### Which of the films that contain sulfur meets the ionisation energy requirement

Among 12 films that contain sulfur, we look for one whose ionisation energy equals 4.5 eV within 0.1 eV. SIESTA calculates the ionisation energy at the PBEsol level for one candidate at a time.

The following table gives the band gap of the candidates, taken from earlier calculations.

```
candidate         crystal structure                     film  band gap (eV)
Ge3Sn2Te3S2(010)                 Cm                    6.2 Å          0.379
Ca2ZrSnS6(010)               P2_1/c                    7.0 Å          1.190
InCuTeS(11-20)                  R3m                    8.4 Å          0.216
VBS4(100)                       I-4                    5.0 Å          0.420
TaAgS3(001)                    Pnma                    6.1 Å          0.486
BaZrS3(100)                    Pnma                   14.2 Å          1.092
Mg3Se2S(010)                 Cmc2_1                    3.6 Å          3.445
TiSnS4(110)                       –    8 Å, S at the surface          0.493
AlPS4(100)                      I-4                    5.5 Å          2.779
SrSnS3(010)                    Pnma                    3.9 Å          2.542
Ba2SrS3(100)                      –  11 Å, Ba at the surface          1.663
Zn4Se3S(11-20)                  R3m                    9.8 Å          2.255
```

The choice draws on earlier results for films that contain sulfur: where the band gap is larger, the ionisation energy is mostly higher as well.

First, Ca2ZrSnS6(010) yields 5.8 eV. The result exceeds the target. We move to a smaller band gap and take Ge3Sn2Te3S2(010) (0.379 eV), which yields 4.5 eV. That result matches the target within the tolerance, and this crystal is the one the search looks for.